**Selecting one of the crystals of space group I4/mmm that contain oxygen by its shear modulus**

We search 11 crystals of space group I4/mmm that contain oxygen for a shear modulus of 97.7 GPa within 3.0 GPa. The shear modulus of each candidate is calculated separately with MACE-MPA-0 in MACE.

For each candidate, the formation energy has been calculated before. These values are summarised in the table that follows.

| candidate | formation energy (eV/atom) |
|---|---|
| Ba4ZnCu2HgO8 | -1.81 |
| Ba4HfTi2SnO12 | -3.07 |
| Ba4ZrTiSn2O12 | -2.81 |
| Ba4BiSb2AsO12 | -2.11 |
| Mg4ZnO5 | -2.55 |
| Ba4ZrHfTi2O12 | -3.32 |
| Ba4TaNbAl2O12 | -3.02 |
| La2AsO2 | -2.79 |
| CsRb5Br2O2 | -1.37 |
| Ba2Ti2S5O | -1.89 |
| Ba3Sc2O6 | -3.17 |

The choice of candidates is guided by earlier results for crystals of space group I4/mmm that contain oxygen. In these, the shear modulus is mostly lower when the formation energy is higher.

1. The first calculation, for Ba4BiSb2AsO12, gives 60.2 GPa.
2. Too low a result calls for a lower formation energy. The candidate La2AsO2, at -2.79 eV/atom, gives 36.3 GPa.
3. The result for La2AsO2 moved away from the target, against the rule of thumb. The formation energy is therefore not all that counts. Since the value is too low, Ba4ZrHfTi2O12 is taken next for its lower formation energy of -3.32 eV/atom. The result is 96.3 GPa.

The result agrees with the target of 97.7 GPa within the tolerance. This crystal is the one looked for.